### Setting the Fermi velocity of Ni3Pd (Cmmm) through the biaxial strain in the (100) plane

The question here is at which biaxial strain in the (100) plane the Fermi velocity of Ni3Pd (Cmmm) reaches 2.559 ×10⁵ m/s, within 0.005 ×10⁵ m/s. I answered it with PBE calculations in the unnamed code. The relaxation of the structures was done separately, with PBEsol, before these calculations. Keep in mind that we can run it at -3.6, -2.4, -1.2 and 0 %, and at no other setting.

At -1.2 %, the first calculation gave 2.487 ×10⁵ m/s. That is too low, and from one run alone it isn't clear which way to go, so the second run was at -3.6 %. It gave 2.561 ×10⁵ m/s. That meets the target within the tolerance, so there was no need to go further. In all, the search used two runs. Between the runs, an interpolation puts exactly 2.559 ×10⁵ m/s at about -3.54 %.